The mean nearest-neighbour distance of Si4Ge (R3m) should come to 2.3872 Å (tolerance 0.0009 Å). The strain along [0001] under uniaxial stress is varied, and each setting is calculated with SevenNet-0 in SevenNet. The available settings are 0, +1, +2 and +3 %, and no others can be run.

Starting at 0 %, the calculation gives 2.3731 Å.

Stretching a crystal usually moves its atoms apart. With the value too low, that points to +2 % as the next setting. Result: 2.3869 Å.

Target reached, and the search ends after two runs.